This search covers 12 crystals that contain scandium. We seek an effective hole mass of 1.26 mₑ within 0.04 mₑ. Each candidate is calculated in turn with revTPSS in VASP. The structures come from an earlier relaxation with PBE. The band gap of the candidates, from earlier calculations, is listed below.

```
candidate       structure  band gap (eV)
YSc3InN5              R3m           0.51
Sc2Sb2Te3Se3           Pm           0.40
CsRbKScH6           F-43m           3.41
Sc2AlGa3In2O12         R3           2.83
Sc3GaInN5             R3m           1.14
ScAl2BN4             P3m1           2.34
ScBiSb2Te3Se3          Pm           0.87
Sc3InBN5              R3m           0.78
Mg3Sc2N4             C2/c           1.71
Sc2AlInN4              Cm           1.33
KScTi2O6           P4/mmm           1.48
Cs2KScH6            Fm-3m           3.35
```

This trend holds for crystals that contain scandium in earlier results: a larger band gap mostly means a larger effective hole mass. It guides the next choice.

A first calculation, for YSc3InN5, gives 0.41 mₑ.

Since this is too low, a crystal with a larger band gap is taken next: Sc3GaInN5, with a band gap of 1.14 eV, which gives 0.60 mₑ.

Linear estimate: a band gap of about 3.33 eV. Nearest remaining candidate: Cs2KScH6, at 3.35 eV. Result: 1.24 mₑ.

This crystal matches the target of 1.26 mₑ. No further candidates are needed.